# Finding the biaxial strain in the (001) plane that gives Mg10InTl (C2) its desired density

Calculations with PBEsol, performed in SIESTA 5.4.2, are used to locate the biaxial strain in the (001) plane at which Mg10InTl (C2) has a density of 3.55 g/cm³, within 0.01 g/cm³. Within this study, a crystal can be computed at -3.6, -2.4, -1.2 and 0 % only.

A first calculation at 0 % yields 3.45 g/cm³.

It is well established that stretching a crystal usually lowers its density. As the current result was too low, the setting -1.2 % was the sensible next choice, and it returned 3.49 g/cm³.

The last step went the right way but not far enough, so the next run is at -2.4 %, further on. It gives 3.53 g/cm³.

The change was in the right sense but too small, and the search proceeds further, to -3.6 %, where the result is 3.55 g/cm³.

The result falls within the tolerance, which concludes the search.